# Finding the share of Cu replaced by Mn at which Cu3Sn (P6_3/mmc) reaches a target density of states near the Fermi level

Here the task is to tune the share of Cu replaced by Mn until the density of states near the Fermi level of Cu3Sn (P6_3/mmc) is 0.372 states/eV per atom, within 0.020 states/eV per atom. The runs are done with PBEsol in SIESTA 5.4.2. For the geometry, we used structures that had already been relaxed with r2SCAN. The available runs cover 0, 5.56, 8.33 and 16.67 %, and no other settings.

Starting at 5.56 %, we obtain 0.309 states/eV per atom. That is too low. One run does not show which way to go, so the second run is at 8.33 %. It gives 0.315 states/eV per atom. That moved toward the target, but not far enough. The next run is further on, at 16.67 %, and gives 0.407 states/eV per atom. So 8.33 % and 16.67 % bracket the target of 0.372 states/eV per atom, yet neither result is close enough. The nearer one is 16.67 %, giving 0.407 states/eV per atom. If we draw a straight line between the two results, it reaches the target at roughly 13.5 %.